For MgCO3 (R-3c), the biaxial strain in the (11-20) plane is sought at which the density comes to 2.784 g/cm³ (within 0.010 g/cm³). The runs use PBE in VASP 6.6.1. The accessible settings are limited to -1.5, 0, +1.5 and +3 %.

At 0 % the first run gives 2.912 g/cm³. So far the value is too high, and stretching a crystal usually lowers its density. Hence the next run uses +3 %. Result: 2.786 g/cm³. The target 2.784 g/cm³ is met within the tolerance, and the search ends.